Finding the share of Hg replaced by Be that gives HgS (zinc blende) a target band gap

We looked for the share of Hg replaced by Be that brings the band gap of HgS (zinc blende) to 1.254 eV (tolerance 0.200 eV), calculating with PBE in GPAW. Relaxation of the structures had been done with PBEsol ahead of these runs. The settings open to us are limited to 0, 25, 50, 75 and 100 %.

At 100 % the result is 3.940 eV.

Starting from an extreme setting gave a value above the target. That leaves only the settings on one side, and 75 % comes next, at 2.480 eV.

From the last two runs, a linear estimate gives roughly 54 %. The run at 50 %, the closest available, yields 1.196 eV.

Close enough to 1.254 eV, so the search is complete.